At which pressure does the lattice parameter a of TiNb4VN6 (Pmm2) come to 3.012 Å, within 0.002 Å? This is answered by PET-OMAD-S calculations carried out in UPET 0.3.1. Results can be obtained at 0, 4, 8 and 12 GPa and at no intermediate or additional settings.

At 4 GPa, a value of 3.040 Å is obtained. It is known that pressure usually shortens the lattice parameters. With the current value too high, 12 GPa was therefore chosen next, and 3.012 Å was obtained. With this, 3.012 Å is matched within the tolerance after two runs, and the search is closed.